The task is to find which of 14 films with (100) faces has an ionisation energy of 6.223 eV, within 0.060 eV. The ionisation energy is calculated for one candidate at a time with PBE in the unnamed plane-wave code. Earlier calculations have already provided the band gap of these candidates. They are listed here.

| candidate | crystal structure | film | band gap (eV) |
|---|---|---|---|
| Ga2InAs3(100) | Imm2 | 6.1 Å | 0.4 |
| HfO2(100) | P4_2/nmc | 3.6 Å | 4.0 |
| Sc2GeTe3Se(100) | Imm2 | 14.5 Å | 0.5 |
| ZnCd4Te5(100) | Imm2 | 9.2 Å | 1.4 |
| Pb7SeS6(100) | C2/m | 8.6 Å | 0.7 |
| SiGe6(100) | C2/m | 16.3 Å, H-capped | 0.6 |
| TiSiO4(100) | Cmmm | 12.6 Å | 1.4 |
| GaIn4As5(100) | Imm2 | 4.3 Å | 1.5 |
| GaIn2As2N(100) | Imm2 | 5.9 Å | 0.7 |
| LiLaTiO4(100) | P4/nmm | 9.4 Å | 2.3 |
| Al2O3(100) | Pbcn | 10.6 Å | 3.9 |
| KLaHf2O6(100) | Imm2 | 11.7 Å | 3.7 |
| ZnCd2Se2S(100) | I-4m2 | 6.3 Å | 1.6 |
| ZnSnN2(100) | Pca2_1 | 5.9 Å | 0.5 |

In earlier results for films with (100) faces, the ionisation energy has mostly been higher where the band gap is larger, so the band gap serves as a guide for picking candidates.

We start with GaIn2As2N(100), which gives 4.867 eV. The result is below the target. We move to a crystal with a larger band gap, LiLaTiO4(100) at 2.3 eV, and obtain 4.959 eV. Since the value is too low, we pick HfO2(100), whose band gap is larger at 4.0 eV. The calculation gives 6.229 eV. That settles it after three runs: this crystal is the one we were looking for.